Calculations with rSCAN in Quantum ESPRESSO are made, candidate by candidate, to find which of 9 crystals that contain tungsten reaches a density of states near the Fermi level of 0.383 states/eV per atom within 0.020 states/eV per atom. Before these calculations, the structures were relaxed with r2SCAN.

The table below lists the known mean atomic mass of each candidate.

| candidate | structure | mean atomic mass (u) |
|---|---|---|
| Ta2NbRu4W | P4mm | 130.4 |
| CsWN2F | P4/mmm | 72.8 |
| KWN2F | P4/mmm | 54.0 |
| WSi2 | P6/mmm | 80.0 |
| CuIrWMo | Pmm2 | 133.9 |
| TiW | R3 | 115.9 |
| TiTaWSi6 | P2 | 64.6 |
| RbWN2F | P4/mmm | 63.3 |
| TiW | R-3m | 115.9 |

For crystals that contain tungsten, earlier results indicate that the density of states near the Fermi level is mostly higher where the mean atomic mass is higher. Candidates are chosen accordingly.

A value of 0.318 states/eV per atom is calculated for the first candidate, TiTaWSi6.

A higher mean atomic mass is sought because the last value is too low. The candidate CsWN2F (72.8 u) is taken and gives 0.386 states/eV per atom.

This is the crystal that was looked for. The search is concluded after two runs.